The question is which of 9 crystals of space group I-4 has a basal-plane lattice thermal conductivity at 300 K of 39 W/(m K), within 2 W/(m K). I calculated the basal-plane lattice thermal conductivity at 300 K for one candidate at a time, with PBEsol in VASP.

I looked up the transverse speed of sound for each candidate in earlier calculations. The table below lists them.

```
candidate	transverse speed of sound (km/s)
ZnGa2S4	2.81
Sc2AlGaN4	3.73
MgAl2GeN4	5.11
In2CdSe4	1.67
Ga2CdS4	2.37
BPSe4	2.13
ScAl2GaN4	4.40
LiPbBO4	2.39
AlAsO4	2.51
```

The choice was guided by earlier results for crystals of space group I-4. In those, a higher transverse speed of sound mostly came with a higher basal-plane lattice thermal conductivity at 300 K. I started with In2CdSe4, which gives 3 W/(m K). Too low, so I picked ZnGa2S4, whose transverse speed of sound is higher at 2.81 km/s. Its result is 11 W/(m K). This falls short. Sc2AlGaN4 has a higher transverse speed of sound, 3.73 km/s, so I tried it next. It gives 32 W/(m K). A straight line through the last two results puts the target at a transverse speed of sound of about 4.04 km/s. ScAl2GaN4 comes nearest among those left, at 4.40 km/s. It gives 48 W/(m K). The short answer is that the search found nothing. In total it took four runs. Based on what we computed and on the search rule, the transverse speed of sound we need lies between 3.73 km/s and 4.40 km/s. I went through the candidates we had not tried yet. None of them has a transverse speed of sound in that range. The best we got was 32 W/(m K), for Sc2AlGaN4.